This memo describes a search among 13 crystals that contain gallium for a crystal whose band gap is 1.42 eV, within 0.09 eV. Each candidate is calculated in turn with PBEsol in VASP.

The following table gives the mean atomic mass of every candidate. These values are known beforehand.

| candidate | mean atomic mass (u) |
|---|---|
| La2ScGaO6 (P4/mmm) | 48.8 |
| GaNi2As (Pmc2_1) | 65.5 |
| Ga3Sb2As (P3m1) | 87.9 |
| ScGa2In3Cu6O12 (P-31m) | 45.9 |
| Al5GaP6 (P-4m2) | 32.5 |
| GaFe6Sn (P4/mmm) | 65.4 |
| Sc2AlGa3N6 (P2/m) | 34.2 |
| Ga4W (Immm) | 92.5 |
| GaInAsN (I2_12_12_1) | 68.4 |
| CaGa2 (P6_3/mmc) | 59.8 |
| Al2Ga3InN6 (P1) | 38.5 |
| Ga4AsP3 (Pm) | 55.8 |
| Al3GaInB3N8 (Pm) | 25.6 |

Since earlier results for crystals that contain gallium mostly pair a higher mean atomic mass with a smaller band gap, the mean atomic mass of each candidate serves as a guide to its band gap. A first calculation for Sc2AlGa3N6 gives a band gap of 0.57 eV. Since the value is too low, the next choice is Al3GaInB3N8, with a lower mean atomic mass of 25.6 u. The result is 2.30 eV. A linear estimate from the last two results places the target near a mean atomic mass of 30.0 u. The closest remaining candidate is Al5GaP6 (32.5 u), which gives 1.44 eV. This crystal meets the requirement, and the search ends here.